### Biaxial strain in the (0001) plane as a control on the mean nearest-neighbour distance of Mg3ZnO4 (R3m)

Using PBE in VASP, we look for the biaxial strain in the (0001) plane that brings the mean nearest-neighbour distance of Mg3ZnO4 (R3m) to 2.1210 Å, allowing a tolerance of 0.0020 Å. No settings other than -1, 0, +1 and +2 % were considered in the runs.

We begin at 0 %, where the calculation yields 2.1309 Å. The current value is too high, and the physics offers a clear guide here: stretching a crystal usually moves its atoms apart. Following this, the search turns to -1 %, where the value is 2.1197 Å. This meets the target of 2.1210 Å within the tolerance, which concludes the search after two runs. Interpolated between the runs, the setting for exactly 2.1210 Å is about -0.88 %.